Biaxial strain in the (001) plane required for a target volume per atom in TaCrN2 (P4/mmm)

Search over biaxial strain in the (001) plane for TaCrN2 (P4/mmm). Goal: volume per atom 10.4 Å³ ± 0.1 Å³. Each run uses PBEsol in GPAW. Runs are available only at 0, +1.5, +3 and +4.5 %.

At 0 % the result is 9.7 Å³. The last result was too low. Given that stretching a crystal usually gives it more volume, +3 % is chosen next. It yields 10.2 Å³. A straight line through the last two runs reaches the target at about +4.2 %. The nearest available setting, +4.5 %, gives 10.4 Å³. The target is 10.4 Å³, and this result is within tolerance. The search ends after three runs.